Finding the strain along [001] under uniaxial stress that gives BaLaGaO4 (I4mm) the wanted transverse strain

Goal: a transverse strain of 0.465 % for BaLaGaO4 (I4mm), within 0.090 %, by tuning the strain along [001] under uniaxial stress. Calculations: PBE in VASP. I can only run the calculations at -3, -1.5, +1.5 and +3 %.

Run 1 at -3 %: 1.099 %.
So far the result is too high. I know that a crystal that is stretched in one direction usually shrinks across it, so the next setting to try was +1.5 %. It gave -0.386 %.
A straight line through the last two runs reaches the target at about -1.1 %. The nearest setting available is -1.5 %, which gives 0.523 %.
That matches 0.465 % within tolerance. Done.